Which of these 13 films with (010) faces that contain antimony has a surface energy of 0.49 J/m², within 0.02 J/m²? We calculate the surface energy for one candidate at a time, using PBEsol in VASP.

Each candidate's mean nearest-neighbour distance is known from earlier calculations, as shown in this table:

| candidate | crystal structure | film | mean nearest-neighbour distance (Å) |
|---|---|---|---|
| In3SbAsP(010) | Cm | 8.7 Å | 2.595 |
| AlIn2Sb3(010) | Imm2 | 6.8 Å | 2.745 |
| In2SbAs(010) | Cm | 11.4 Å | 2.787 |
| Al3GaSb3P(010) | Cm | 6.3 Å | 2.510 |
| GeSnSb2Te5(010) | Cm | 12.2 Å | 2.829 |
| Sb2Te3(010) | Immm | 12.5 Å | 2.946 |
| Al2GaInSb4(010) | Cm | 6.6 Å | 2.679 |
| Sb2TeSeS(010) | P2_1/m | 4.1 Å | 2.550 |
| Al2In3SbP4(010) | Cm | 8.2 Å | 2.450 |
| InPt4Sb(010) | C2/m | 4.0 Å | 2.543 |
| Ga3SbAsP(010) | Imm2 | 4.1 Å | 2.391 |
| BaSbBr(010) | Fdd2 | 10.2 Å | 2.976 |
| MgIn2Sb(010) | Cm | 8.2 Å | 2.968 |

For films with (010) faces that contain antimony, a larger mean nearest-neighbour distance mostly goes with a lower surface energy, as earlier results show. That helps us decide which candidate to try.

1. Our first candidate, BaSbBr(010), gives 0.30 J/m².
2. The value is below the target. We move to a smaller mean nearest-neighbour distance and pick GeSnSb2Te5(010), with 2.829 Å, which gives 0.23 J/m².
3. GeSnSb2Te5(010) moved us away from the target, which the rule of thumb did not predict. This shows that the mean nearest-neighbour distance is only part of the story. We continue the search. To bring the value up, we go to a crystal with a smaller mean nearest-neighbour distance: Al2GaInSb4(010), at 2.679 Å. This gives 0.57 J/m².
4. The linear estimate from the last two results is a mean nearest-neighbour distance of about 2.714 Å. Among those left, AlIn2Sb3(010) is nearest at 2.745 Å, and its result is 0.49 J/m².

AlIn2Sb3(010) meets the target with 0.49 J/m², after four runs.